Adjusting biaxial strain in the (010) plane to reach a given band gap in Al4SbAs3 (Cm)

The biaxial strain in the (010) plane that brings the band gap of Al4SbAs3 (Cm) to 0.58 eV ± 0.03 eV is sought, using PBEsol in Quantum ESPRESSO. Permitted settings for the runs are 0, +1.5, +3 and +4.5 %. Intermediate values are not available.

The search begins at 0 %, with a result of 0.94 eV.

The first run already used a setting at the end of the range, and its value came out too high. That leaves only the settings on one side of it, so the next run uses +1.5 %. It gives 0.82 eV.

From a straight line through the last two points, the target lies near +4.5 %. At +4.5 %, the nearest setting, the result is 0.29 eV.

A linear estimate from the last two runs puts the target at about +2.9 %. The run at +3 %, the closest setting, gives 0.57 eV.

The result lies within the tolerance, and no further runs are needed.